Minimum direct gap of As2Se3 (C2/m) versus pressure: search for a target value

Runs with rev-vdW-DF2 in VASP determine at which pressure the minimum direct gap of As2Se3 (C2/m) comes to 0.559 eV, within 0.006 eV. Calculations are available only at 0, 1.5, 3 and 4.5 GPa.

At 3 GPa, the first run yields 0.485 eV. The result falls short of the target, but one run cannot show the direction. A second run, at 4.5 GPa, yields 0.438 eV. The last two runs, joined by a straight line, point to about 0.6 GPa. The nearest setting, 0 GPa, gives 0.558 eV. This lies within the tolerance, and the search is complete.